Goal: a band gap of 3.55 eV for LaAuO2 (Pnnm), within 0.01 eV, by choosing the biaxial strain in the (010) plane. Method: MN12-SX, run in VASP 6.6.1. Structure relaxation was done separately, with HSE06. Only the settings 0, +0.5, +1 and +1.5 % are open to us.

The first run, at 0 %, gives 3.45 eV. The first run used an extreme setting. Its value is too low. Only settings on one side remain. The next run uses +0.5 %. It gives 3.49 eV. Right direction, not yet far enough. The run at +1 % yields 3.52 eV. The last two runs define a straight line. That line hits the target at roughly +1.50 %. The run at +1.5 %, the nearest setting, gives 3.55 eV. That result is close enough to the target of 3.55 eV. The search stops here.

The table lists every run described above, in the order in which it was made.

\begin{tabular}{lr}
\hline
strain (\%) & band gap (eV) \\
\hline
0 & 3.45 \\
0.5 & 3.49 \\
1 & 3.52 \\
1.5 & 3.55 \\
\hline
\end{tabular}